### The biaxial strain in the (10-10) plane at which Li2Mg3Au (P-3m1) reaches a chosen density

For Li2Mg3Au (P-3m1), the density is to be brought to 4.497 g/cm³, within 0.010 g/cm³, by choosing the biaxial strain in the (10-10) plane. Calculations with PBEsol in GPAW at different settings settle the question. Calculations are available only at -1.5, -0.75, 0, +0.75 and +1.5 %, so the answer has to be chosen from among these settings.

A first calculation at 0 % yields 4.397 g/cm³.

We know that stretching a crystal usually lowers its density. With the value so far too low, this tells us to continue with -0.75 %, and that run yields 4.447 g/cm³.

A straight line through the last two runs reaches the target at about -1.50 %. The nearest available setting is -1.5 %, which gives 4.495 g/cm³.

With this result inside the tolerance, the search is finished.

Taken together, the runs described so far are these, listed in the order in which they were performed:

| strain (%) | density (g/cm³) |
|---|---|
| 0 | 4.397 |
| -0.75 | 4.447 |
| -1.5 | 4.495 |